Search among films that contain phosphorus for a target ionisation energy

Calculations with HSE06+D3(BJ) in VASP are made for one candidate at a time to find which of 8 films that contain phosphorus has an ionisation energy of 6.030 eV to within 0.020 eV. Relaxation of the structures had been done separately with PBE.

For each candidate, the band gap from earlier calculations is as follows.

```
candidate         crystal structure                    film  band gap (eV)
Al5As3P2(110)                     –  10 Å, P at the surface           1.46
Al2GaAsP2(11-20)               P3m1                   3.9 Å           2.79
Al3SbAsP(11-20)                P3m1                   6.2 Å           0.71
GaIn2AsP2(010)                 Imm2                   8.3 Å           1.67
In3As2P(11-20)                 P3m1                   8.6 Å           1.56
Al3Ga2As3P2(100)               Imm2                   8.0 Å           1.91
Al4AsP3(11-20)                  R3m                   9.8 Å           1.62
Al2AsP(11-20)                   R3m                   7.9 Å           1.96
```

Guiding rule, from earlier results for films that contain phosphorus: the band gap and the ionisation energy mostly rise together, so a larger band gap points to a higher ionisation energy.

First candidate: Al3SbAsP(11-20). Calculated ionisation energy: 5.560 eV. The value falls short of the target. Next is Al4AsP3(11-20), which has a larger band gap (1.62 eV). Result: 6.043 eV. This crystal meets the target, and no further candidates need to be checked.